We search 12 single layers for one with an ionisation energy of 4.77 eV, allowing 0.06 eV either way. Each candidate is calculated on its own, with r2SCAN+rVV10 in VASP.

Earlier calculations give us the band gap of every candidate, listed here:

| candidate | band gap (eV) |
|---|---|
| GeSnSb4Te8 | 0.61 |
| Sc2Ge2S5 | 1.11 |
| W2Te3S | 1.22 |
| ZrHfSn2S8 | 1.65 |
| BSb | 0.45 |
| BAs | 0.98 |
| GeI2 | 2.42 |
| BP | 1.09 |
| SnPS3 | 1.91 |
| GeSnSeS | 1.17 |
| ZrI2 | 0.54 |
| BN | 5.18 |

Earlier results for single layers show that those with a larger band gap mostly have a higher ionisation energy. We use this to guide our choice. Our first candidate, GeSnSeS, gives 4.94 eV. The value is above the target. We move to a smaller band gap and pick BP, with 1.09 eV, which gives 5.26 eV. Here the rule of thumb fails, since BP gives a value further from the target. The band gap is not all that matters, so we keep searching. To bring the value down, we go to a crystal with a smaller band gap: BSb, at 0.45 eV. This gives 4.67 eV. A linear estimate based on the last two results points to a band gap of about 0.56 eV. We pick ZrI2, whose band gap of 0.54 eV is nearest among the remaining crystals, and get 4.34 eV. The result for ZrI2 moved away from the target, against the rule of thumb. So the band gap does not decide everything here, and we carry on with the search. Since the result is too low, the next candidate should have a larger band gap. We take BAs (0.98 eV) and get 5.10 eV. The linear estimate from the last two results is a band gap of about 0.79 eV. Among those left, GeSnSb4Te8 is nearest at 0.61 eV, and its result is 4.80 eV. This is the one we were after, with the target of 4.77 eV met, and the search ends after six runs.